Which of these 8 crystals that contain silicon has a degree of spin polarisation near the Fermi level of 24.3 %, within 2.0 %? We find out by calculating degree of spin polarisation near the Fermi level for one candidate after another with optB88-vdW in SIESTA 5.4.2. The structures themselves were relaxed beforehand with PBEsol.

For guidance, this is the known mean atomic mass of each candidate:

| candidate | structure | mean atomic mass (u) |
|---|---|---|
| Co3Pd3Si2Ge | Pm | 69 |
| Mn2Ni4AuSi | R-3m | 71 |
| CoRuSi2 | P2_1 | 54 |
| Mn2CdNi4Si | R-3m | 61 |
| La2MnSiO6 | P4/mmm | 46 |
| Mn2Ni4HgSi | R-3m | 72 |
| La2NiSiO6 | P4/mmm | 46 |
| CdCoIrSi | P4mm | 98 |

In crystals that contain silicon, the trend from earlier results is that the degree of spin polarisation near the Fermi level is mostly lower where the mean atomic mass is higher. We'll let that guide the choice.

Our first calculation is for Co3Pd3Si2Ge, and it gives 42.2 %.

Since the result is above the target, we pick Mn2Ni4HgSi with its higher mean atomic mass of 72 u. That gives 15.8 %.

This is too low. A crystal with a lower mean atomic mass is next. This is Mn2Ni4AuSi, with a mean atomic mass of 71 u. It gives 27.6 %.

If you put the results so far next to the rule that guided the search, the window for mean atomic mass is 71 u to 72 u. That's where the crystal we're after should be. The trouble is that none of the remaining candidates lands there. Our nearest result is for Mn2Ni4AuSi: 27.6 %.